Finding a crystal with a set bulk modulus among crystals of space group P3m1

Question: which of 10 crystals of space group P3m1 reaches a bulk modulus of 64 GPa, within 6 GPa? I compute candidates one by one using SevenNet-0 in SevenNet 0.13.0. I start from the mean nearest-neighbour distances of the candidates, which earlier calculations provide:

```
candidate	mean nearest-neighbour distance (Å)
Si3Sn2C5	1.976
BaSrPbF6	2.563
GaIn2Sb2As	2.704
Zn2Cd2TeSe3	2.580
FeCoNi	2.447
GaCuS2	2.265
In6AsP5	2.577
CdHgS2	2.585
Mg3TeSeS	2.576
HfNb2CN2	2.234
```

Within crystals of space group P3m1, earlier results link a larger mean nearest-neighbour distance to a lower bulk modulus in most cases. I let this steer the search.

My first run is for Mg3TeSeS. The bulk modulus is 44 GPa.

Below the target, so the next candidate should have a smaller mean nearest-neighbour distance. FeCoNi, at 2.447 Å, gives 132 GPa.

Drawing a straight line through the last two points, I expect the target at a mean nearest-neighbour distance of roughly 2.547 Å. I pick BaSrPbF6 (2.563 Å) and get 62 GPa.

This is the crystal I was looking for, so the search ends here.